Looking for the biaxial strain in the (001) plane that gives GaAs (zinc blende) a density of 5.322 g/cm³ (within 0.009 g/cm³). Using PET-MAD-S 1.6 in UPET. The available settings are -3, -2, -1 and 0 %. Nothing in between can be run.

First calculation at -3 % gives 5.449 g/cm³.

Value too high at this point. Stretching a crystal usually lowers its density, so we try -1 % next. The run gives 5.323 g/cm³. Result at -1 % is 5.323 g/cm³. That meets 5.322 g/cm³. Stopping here.